The task is to find the share of Ga replaced by Al at which MgGa4CdO8 (F-43m) has a volume per atom of 10.171 Å³, within 0.040 Å³. I use LDA calculations in VASP for it. The available runs cover 0, 25, 50, 75 and 100 %, with nothing in between.

At 100 %, the first run comes out at 9.819 Å³. A value below the target came from the very first run, which used an extreme setting. Only the settings on the opposite side are left, and 50 % is tried next, giving 10.252 Å³.

The results at 50 % and 100 % lie on either side of the target, so 75 % is next. It gives 10.034 Å³. Although 10.171 Å³ falls between the results for the neighbouring settings 50 % and 75 %, neither of them comes within the tolerance, so the search ends without a match. Of the two, 50 % comes closest with 10.252 Å³, and interpolating linearly between them puts the target near 59 %.

Here are all of those runs in one table, in the order I made them.

| share replaced (%) | volume per atom (Å³) |
|---|---|
| 100 | 9.819 |
| 50 | 10.252 |
| 75 | 10.034 |